**Finding the number of layers that gives BN (Fmm2) the wanted electron affinity**

Which number of layers gives BN (Fmm2) an electron affinity of 1.775 eV, within 0.050 eV? Calculations with optB88-vdW in CP2K 2026.2 will tell us. The runs available to us cover 1, 2, 3 and 5 layers, and nothing in between.

The first run, at 5 layers, gives 2.243 eV. Look at where we started: an end of the range, and the value was already too high. Only one direction is left, so we go to 3 layers, which gives 2.022 eV. Still short of the target after that step, so the next run goes further, to 1 layer. It gives 1.264 eV. With the target somewhere between 1 layer and 3 layers, we pick 2 layers between them, and the result is 1.767 eV. Close enough to 1.775 eV, and the search ends after four runs.